## Al (P6_3/mmc): finding the biaxial strain in the (0001) plane that gives the wanted Fermi velocity

At what biaxial strain in the (0001) plane does Al (P6_3/mmc) get a Fermi velocity of 13.674 ×10⁵ m/s, within 0.010 ×10⁵ m/s? Calculations with r2SCAN in VASP 6.6.1 answer that. Runs were only possible at 0, +0.75, +1.5 and +2.25 %, so the answer is limited to those points.

A first run at 0 % yields 13.542 ×10⁵ m/s. With the first run at the end of the range already too low, the search could only move one way. Running +1.5 % gave 13.668 ×10⁵ m/s. That matches 13.674 ×10⁵ m/s within tolerance, so the search is done.